Target for SiCO4 (P2): a density of 3.068 g/cm³, within 0.007 g/cm³. I vary the biaxial strain in the (010) plane and calculate each setting with PBEsol in the unnamed code. I can only run the calculations at -3.6, -2.4, -1.2 and 0 %.

Run 1, at 0 %, gives 3.016 g/cm³.

The last result is too low, and stretching a crystal usually lowers its density. I therefore chose -1.2 % as the next setting. Result: 3.065 g/cm³. This is close enough to 3.068 g/cm³, and the search ends.